**Finding the biaxial strain in the (0001) plane that gives Ir (hcp) the wanted volume per atom**

For Ir (hcp), I want to know at which biaxial strain in the (0001) plane the volume per atom equals 13.52 Å³ to within 0.03 Å³. I run LAMMPS with MEAM at a series of settings to find out. For this question I am limited to the settings -3, -2, -1 and 0 %, and I cannot place runs between them.

I started at 0 %, which gives 14.17 Å³. The value so far was too high. Since stretching a crystal usually gives it more volume, I moved to -2 %, on the side this points to, and obtained 13.74 Å³.

Drawing a straight line through the last two results, I estimate the target at roughly -3.0 %. I ran the closest available setting, -3 %, and got 13.53 Å³. This result lies within the tolerance, and I ended the search at this point.